### Finding a target cohesive energy among crystals of three elements

Goal: a cohesive energy of 3.4 eV/atom, to within 0.1 eV/atom. The candidates are 11 crystals of three elements. PBE calculations in the unnamed plane-wave code are run for one at a time. The mean atomic mass of each candidate is already known:

```json
[
  {"candidate": "CsCaF3", "structure": "cubic perovskite", "mean atomic mass (u)": 46.00},
  {"candidate": "ZnSnP2", "structure": "I-42d", "mean atomic mass (u)": 61.51},
  {"candidate": "CsGeBr3", "structure": "Pm-3m", "mean atomic mass (u)": 89.05},
  {"candidate": "CdSiAs2", "structure": "I-42d", "mean atomic mass (u)": 72.58},
  {"candidate": "ZrGeTe", "structure": "P4/nmm", "mean atomic mass (u)": 97.15},
  {"candidate": "GeSb2Te4", "structure": "R-3m", "mean atomic mass (u)": 118.08},
  {"candidate": "HfSeS", "structure": "P3m1", "mean atomic mass (u)": 96.51},
  {"candidate": "HfSiO4", "structure": "I4_1/amd", "mean atomic mass (u)": 45.10},
  {"candidate": "LiGeN", "structure": "P6_3mc", "mean atomic mass (u)": 31.19},
  {"candidate": "In3SbTe2", "structure": "Immm", "mean atomic mass (u)": 120.24},
  {"candidate": "ZrSiO", "structure": "P4/nmm", "mean atomic mass (u)": 45.10}
]
```

The choice is guided by earlier results. In crystals of three elements, a higher mean atomic mass mostly comes with a lower cohesive energy.

1. We start with ZrSiO. The result is 6.4 eV/atom.
2. That is too high. So a crystal with a higher mean atomic mass comes next: ZrGeTe, whose mean atomic mass is 97.15 u. It gives 4.9 eV/atom.
3. Above target, so the search turns to a higher mean atomic mass. In3SbTe2 has 120.24 u and gives 2.6 eV/atom.
4. The linear estimate is a mean atomic mass of about 112.21 u. Nearest among the rest is GeSb2Te4, with 118.08 u. Its result is 2.7 eV/atom.

After four runs, no match has turned up. The guiding rule, together with these results, places the wanted mean atomic mass between 97.15 u and 118.08 u. No candidate left to try lies inside that window. Of all the crystals computed, GeSb2Te4 came nearest, with 2.7 eV/atom.